The search covers 13 crystals of space group R3m. The goal is a mean nearest-neighbour distance of 1.9529 Å, within 0.0300 Å. One by one, candidates get a PET-OMat-S calculation in UPET 0.3.1.

The mean atomic mass of every candidate is already known. The table lists it.

| candidate | mean atomic mass (u) |
|---|---|
| ZrTiC | 50.4 |
| ZnSiAsP | 49.8 |
| GaCu3Ag3Sb | 88.2 |
| AlBN2 | 16.5 |
| Ta2Nb2C3 | 83.4 |
| CoIrRu2Si8 | 56.5 |
| Na2Ta3MnO8 | 55.1 |
| MnCdAsCl | 69.4 |
| Ti2AlNi2P | 45.2 |
| Ti4CrFe2Ni | 51.7 |
| Ga3In4As7 | 85.2 |
| MgAlInO4 | 32.9 |
| Ba3AsPO8 | 49.7 |

Among crystals of space group R3m, a higher mean atomic mass mostly goes with a larger mean nearest-neighbour distance, according to earlier results. The search uses this to pick the next candidate. First up is Ta2Nb2C3, with a mean nearest-neighbour distance of 2.1986 Å. Too high. MnCdAsCl has a lower mean atomic mass, namely 69.4 u, so it comes next. It gives 2.5535 Å. The result for MnCdAsCl moved away from the target, against the rule of thumb. So the mean atomic mass is not all that counts. The search goes on. To bring the value down, we need a lower mean atomic mass. MgAlInO4 has 32.9 u and gives 1.9610 Å. So the search has found its crystal. It took three runs.